The task: find, among 13 crystals that contain cobalt, a crystal whose mean nearest-neighbour distance is 2.592 Å within 0.020 Å. We run CHGNet 0.3.0 in the chgnet package, one candidate at a time. Listed below is the known mean atomic mass for each of the candidates.

| candidate | structure | mean atomic mass (u) |
|---|---|---|
| Fe5Co3 | Im-3m | 57.00 |
| Ca3TiCoO6 | R-3c | 29.37 |
| CoSnPF | P4/mmm | 56.90 |
| Ti2Co3Rh3 | P-4m2 | 72.66 |
| CoNiIrSi6 | Imm2 | 53.15 |
| MnCoSi | Pnma | 47.32 |
| HfCo2 | cubic Laves | 98.79 |
| MnCoSn2O6 | R3 | 44.73 |
| FeCo2Ge | Heusler | 61.59 |
| Co2PdSi6 | P-3m1 | 43.64 |
| ZrGaCo2 | Heusler | 69.70 |
| CoNi2Si6 | I4/mmm | 38.31 |
| VCoO4 | Cmmm | 28.98 |

Earlier results for crystals that contain cobalt show that those with a higher mean atomic mass mostly have a larger mean nearest-neighbour distance. We use this to choose the next candidate.

The first candidate is CoNi2Si6, and its mean nearest-neighbour distance comes out as 2.312 Å. Too low. We move to a higher mean atomic mass and take Fe5Co3, with 57.00 u, which gives 2.462 Å. A linear estimate through the last two points suggests a mean atomic mass near 73.20 u. Ti2Co3Rh3, with 72.66 u, is the nearest candidate left, and it gives 2.591 Å. So this crystal is the one we were looking for.